For Lu8Te (P-62m), the density depends on the share of Lu replaced by Sc. We look for the setting that gives 9.946 g/cm³, within 0.300 g/cm³, using PBE in the unnamed code. Only a fixed set of settings can be run: 0, 37.5, 62.5, 87.5 and 100 %.

The first run, at 62.5 %, gives 6.237 g/cm³. We are below the target so far. To learn which way to go, we calculate at 37.5 % as well, which gives 7.719 g/cm³. We moved in the right direction, but not far enough. So we continue to 0 %, which gives 9.813 g/cm³. This meets the target of 9.946 g/cm³ within the tolerance. The search took three runs.